## Screening crystals of the Cu3Au type for a given density of states near the Fermi level

Which of 10 crystals of the Cu3Au type has a density of states near the Fermi level of 0.93 states/eV per atom, within 0.02 states/eV per atom? I calculate the density of states near the Fermi level one candidate at a time with r2SCAN in the unnamed code. All calculations start from structures relaxed with PBEsol. For guidance, here is the mean atomic mass of each candidate, known beforehand.

```
candidate  mean atomic mass (u)
TaCo3                      89.4
Fe3Pt                      90.7
TaW3                      183.1
Ir3Si                     151.2
MnPt3                     160.0
MnBe3                      20.5
FeNi3                      58.0
In3Ni                     100.8
CuRu3                      91.7
Li3Si                      12.2
```

Within crystals of the Cu3Au type, earlier results link a higher mean atomic mass to a higher density of states near the Fermi level in most cases. I let this steer the search.

My first run is for CuRu3. The density of states near the Fermi level is 0.89 states/eV per atom. That is too low, so I turn to a crystal with a higher mean atomic mass: In3Ni, at 100.8 u. It gives 0.47 states/eV per atom. For In3Ni, the value went the wrong way, which shows that the mean atomic mass is only part of the picture. Since the value falls short, I move to a higher mean atomic mass and choose TaW3 (183.1 u). The result is 1.29 states/eV per atom. A linear estimate places the target at about 147.0 u in mean atomic mass. Among the remaining crystals, Ir3Si (151.2 u) is nearest. Its result is 0.94 states/eV per atom. That puts it within the tolerance of the target, so this is the crystal sought, found after four runs.